# Finding the biaxial strain in the (001) plane that gives GaSb (zinc blende) a target volume per atom

Search over biaxial strain in the (001) plane for GaSb (zinc blende), target volume per atom 29.92 Å³ within 0.05 Å³, using RPBE+D3 in VASP. The settings are limited to -1, 0, +1 and +2 %.

Beginning at +2 %: 30.22 Å³. The value is too high. Since stretching a crystal usually gives it more volume, the next setting is 0 %, which gives 29.60 Å³. By a linear estimate the target lies at about +1.0 %. Next run at +1 %, the nearest setting: 29.90 Å³. This lies within tolerance. No further runs are needed.